The question here is at which biaxial strain in the (001) plane the mean nearest-neighbour distance of NaSr2LaTi4O12 (P-42m) reaches 2.0966 Å, within 0.0009 Å. It is answered with PBE calculations in the unnamed code. Calculations for this entry are available only at -1.6, -0.8, 0, +0.8 and +1.6 %.

At -0.8 %, the starting point, the calculation yields 2.0842 Å. The value so far is too low, and since stretching a crystal usually moves its atoms apart, the next setting to try is 0 %, which gives 2.0902 Å.

A linear estimate from the last two results puts the target near +0.85 %, so the next run is at +0.8 %, the closest setting available, and gives 2.0942 Å. A straight line through the last two runs reaches the target at about +1.28 %. The nearest available setting is +1.6 %, which gives 2.0987 Å. No available setting reaches the target of 2.0966 Å within the tolerance. It falls between the results of the neighbours +0.8 % and +1.6 %, of which +1.6 %, with 2.0987 Å, is the closer. Joining the two results with a straight line puts the target at approximately +1.23 %.